# Which biaxial strain in the (100) plane gives Al2Cu2TeS3 (C2) the wanted band gap

This entry records a search over biaxial strain in the (100) plane for Al2Cu2TeS3 (C2). The target is a band gap of 1.257 eV, within 0.007 eV, and each run is an LDA calculation in SIESTA. The available runs cover 0, +0.75, +1.5 and +2.25 % and nothing in between.

I start at 0 % and get 1.354 eV. My first run used a setting at one end of the available range, and the value came out too high. That left only the settings on one side. I ran +0.75 % next, and it gave 1.303 eV. From a straight line through the last two runs I expect the target near +1.43 %, so I go to +1.5 %, the closest available. The result is 1.256 eV. This result meets the target within the tolerance, and three runs were enough.